**Minimum direct gap among crystals of space group I4_1/amd**

Target: a minimum direct gap of 1.73 eV, within 0.20 eV. Candidates: 9 crystals of space group I4_1/amd. Method: SCAN in VASP, one calculation at a time.

Below is the mean nearest-neighbour distance for each candidate, taken from earlier calculations.

| candidate | mean nearest-neighbour distance (Å) |
|---|---|
| LiGaO2 | 1.9678 |
| ZrO2 | 2.0711 |
| HfO2 | 2.0415 |
| TlReS4 | 2.3213 |
| SiO2 | 1.7578 |
| AgReS4 | 2.1927 |
| LiTlO2 | 2.2548 |
| LiInO2 | 2.1666 |
| Si2Ge | 2.3664 |

Earlier data on crystals of space group I4_1/amd help here. Those with a larger mean nearest-neighbour distance tend to have a smaller minimum direct gap. So the mean nearest-neighbour distance points to the next candidate.

LiInO2 is calculated first. It gives 3.17 eV. Too high. Next comes a crystal with a larger mean nearest-neighbour distance, LiTlO2 (2.2548 Å). Result: 1.66 eV. This crystal matches the target 1.73 eV. The search stops after two runs.